### Search among films that contain nitrogen for a target ionisation energy

Which of 8 films that contain nitrogen has an ionisation energy of 4.12 eV, within 0.08 eV? I calculated the ionisation energy with rev-vdW-DF2 in CP2K, one candidate at a time. I had relaxed the crystal structures with PBE before these calculations. Earlier calculations give the band gap of all candidates, as listed below.

```
candidate,crystal structure,film,band gap (eV)
YSc4N5(100),C2/m,18.8 Å,0.28
AlBPN(11-20),P3m1,9.5 Å,1.66
Ga2InN3(010),Imm2,20.0 Å,0.65
AlBN2(11-20),R3m,7.2 Å,1.87
Si3N4(0001),P6_3/m,7.3 Å,1.90
ScN(001),rock salt,4.5 Å,0.52
ScAl2InN4(11-20),R-3m,6.2 Å,0.17
Sc4InN5(010),Immm,6.8 Å,0.72
```

I relied on a trend seen in earlier results for films that contain nitrogen: where the band gap is larger, the ionisation energy is mostly higher as well.

The first candidate is ScN(001), and its ionisation energy comes out as 3.65 eV.

That is too low, so I turned next to a crystal with a larger band gap: Sc4InN5(010), whose band gap is 0.72 eV. It gives 4.13 eV.

So this is the crystal that the search was meant to find, reached after two runs.